The elastic constant C11 of 12 crystals that contain carbon is calculated one candidate after another with PET-MAD-S 1.6 in UPET, until one is within 20 GPa of 205 GPa. Earlier calculations provide the formation energy for all candidates, as listed below.

| candidate | structure | formation energy (eV/atom) |
|---|---|---|
| Ta3VC4 | Pm-3m | −0.68 |
| Si6SnC | R3m | 0.27 |
| Al4GeC2 | R3m | 0.08 |
| TaWCN | R3m | −0.44 |
| Zr4GeC3 | P-43m | −0.24 |
| Mo2SiC | R-3m | −0.09 |
| LiCSN | P6_3mc | −0.47 |
| Ti3Al2Mo3C4 | P-3m1 | −0.57 |
| Ti3Mo3C2N4 | P-3m1 | −0.74 |
| ScTaC2 | R-3m | −0.84 |
| SiSn3C | R3m | 0.59 |
| GeSn6C5 | R3 | 0.75 |

The choice was guided by earlier results for crystals that contain carbon, in which a higher formation energy mostly comes with a lower elastic constant C11.

The first calculation is for Si6SnC and gives 177 GPa. The result is too low, so a crystal with a lower formation energy is chosen next: Al4GeC2, with 0.08 eV/atom. It gives 192 GPa. Since the result agrees with 205 GPa, this crystal is the one that was looked for.